## Which biaxial strain in the (100) plane gives HfWO5 (C2) the desired band gap

Target: a band gap of 2.28 eV for HfWO5 (C2), within 0.01 eV. Setting: biaxial strain in the (100) plane. Method: PBEsol in CP2K. Structural relaxation was done separately, with r2SCAN. Calculations are available only at 0, +1.2, +2.4 and +3.6 %.

The first run, at 0 %, gives 2.47 eV. The search began at an end of the available settings. That result exceeds the target. The next candidate is +1.2 %, on the only side left. It yields 2.40 eV. A straight line through the last two runs reaches the target at about +3.3 %. The nearest available setting is +3.6 %. It gives 2.28 eV. The tolerance is met, and the search ends here.